### A target mean nearest-neighbour distance among crystals of space group P-6m2

Search among 15 crystals of space group P-6m2 for one with a mean nearest-neighbour distance of 2.4502 Å, with a tolerance of 0.0300 Å. The mean nearest-neighbour distance of each candidate is calculated in turn, with PET-OMat-S in UPET 0.3.1. Candidates and their known mean atomic mass:

```
candidate   mean atomic mass (u)
TiWPS                       73.7
Li6TeC                      22.7
TiIn2CoN4                   49.1
Al6CuRu                     40.8
CrWB4                       46.5
Ba2Cu2SbP                   92.4
Al2GaInO6                   33.5
NiRh5                       95.5
Ta2AsP                     116.9
Co2NiSiGe                   55.5
TiCo6SiGe5                  61.0
Rb4CuAsBr3                  80.0
AlInAs2                     72.9
Hg2AsF                     123.8
Co3Pd                       70.8
```

Earlier results for crystals of space group P-6m2 show that those with a higher mean atomic mass mostly have a larger mean nearest-neighbour distance. This guides the choice among the candidates.

The search starts with CrWB4, whose mean nearest-neighbour distance comes out at 1.8970 Å. The result lies below the target, so the search moves to a higher mean atomic mass. Ba2Cu2SbP, at 92.4 u, gives 2.8356 Å. The two most recent results, joined by a straight line, point to a mean atomic mass of roughly 73.6 u. TiWPS, with 73.7 u, is the nearest remaining candidate, and its calculation gave 2.4548 Å. That matches the target within tolerance, and the search ends with this crystal.